At which biaxial strain in the (001) plane does the band gap of Hf3Ti3N4O6 (Cm) reach 1.882 eV, within 0.008 eV? Calculations with PBEsol in VASP answer this. Only the settings -1.2, 0, +1.2 and +2.4 % are available for runs.

At +1.2 %, the first run yields 1.941 eV.

This value is too high. With only one run, the direction is open. A second run at -1.2 % gives 1.867 eV.

The runs at -1.2 % and +1.2 % bracket the target. So we try 0 %, which lies between them. The result is 1.907 eV.

Between the neighbouring settings -1.2 % and 0 %, the result passes the target of 1.882 eV. Neither result is within the tolerance. The closest value is 1.867 eV, from -1.2 %. A straight line between the two points meets the target at about -0.8 %.